### Which biaxial strain in the (001) plane gives Ba2LaTaO6 (C2/m) the band gap I want

To find the biaxial strain in the (001) plane at which the band gap of Ba2LaTaO6 (C2/m) comes to 5.28 eV, give or take 0.01 eV, I did a series of evGW0@r2SCAN runs in VASP. Structure relaxation was done earlier with r2SCAN, and I kept those structures here. I have -3, -2, -1 and 0 % to choose from when setting up runs, and nothing in between.

I began with 0 % and got 5.40 eV. Since the starting setting was already an extreme one and the result was too high, I could only move in one direction. The next run, with -1 %, gives 5.36 eV. From a linear estimate over the last two runs, the target should be near -3.0 %. The nearest setting I can use is -3 %: 5.17 eV. By a straight line through the two latest results the target lies at about -1.8 %. At -2 %, the closest available, I get 5.28 eV. This lies within the tolerance, which ends the search after four runs.